Using VASP 6.6.1 with PBE, I determine which of 11 crystals that contain cobalt has a formation energy of -1.8318 eV/atom, to within 0.0300 eV/atom, by calculating one candidate after another.

Known values of the mean nearest-neighbour distance, from earlier calculations, for each candidate:

```json
[
  {"candidate": "Mg2Co", "structure": "CdI2 type", "mean nearest-neighbour distance (Å)": 2.65},
  {"candidate": "CoPdSi2", "structure": "P4/mmm", "mean nearest-neighbour distance (Å)": 2.48},
  {"candidate": "Fe4Co3", "structure": "R3", "mean nearest-neighbour distance (Å)": 2.49},
  {"candidate": "Fe5CoSe6", "structure": "P-3m1", "mean nearest-neighbour distance (Å)": 2.49},
  {"candidate": "CoPbSO", "structure": "Cmcm", "mean nearest-neighbour distance (Å)": 2.24},
  {"candidate": "LiCoPO4", "structure": "R-3", "mean nearest-neighbour distance (Å)": 1.66},
  {"candidate": "CoNi3PdPt3", "structure": "Pmm2", "mean nearest-neighbour distance (Å)": 2.60},
  {"candidate": "FeCoNi9Pt", "structure": "P3m1", "mean nearest-neighbour distance (Å)": 2.49},
  {"candidate": "AlCoCu", "structure": "P3m1", "mean nearest-neighbour distance (Å)": 2.50},
  {"candidate": "AlCoNi", "structure": "I4mm", "mean nearest-neighbour distance (Å)": 2.46},
  {"candidate": "Cd3CoCu3Ag", "structure": "P4mm", "mean nearest-neighbour distance (Å)": 2.68}
]
```

For crystals that contain cobalt, earlier results show the mean nearest-neighbour distance and the formation energy mostly rising together: a larger mean nearest-neighbour distance, a higher formation energy. I choose the candidates with this in mind.

Run 1: Cd3CoCu3Ag, with a formation energy of 0.1601 eV/atom. The value is above the target. I move to LiCoPO4, whose mean nearest-neighbour distance is smaller (1.66 Å), and obtain -1.8334 eV/atom. At -1.8334 eV/atom, LiCoPO4 meets the target of -1.8318 eV/atom. I needed two runs.